We determine the biaxial strain in the (0001) plane at which the density of MoS2 (P6_3/mmc) reaches 4.97 g/cm³ to within 0.01 g/cm³, using PBE+D3(BJ) calculations in VASP 6.6.1. The settings considered here are limited to -1, 0, +1 and +2 %.

Starting at 0 %, we obtain 5.13 g/cm³. The result to date is too high. It is established that stretching a crystal usually lowers its density, so the search continues with +2 %, for which a value of 4.97 g/cm³ is obtained. This value meets the target within the tolerance, and no further calculations are required.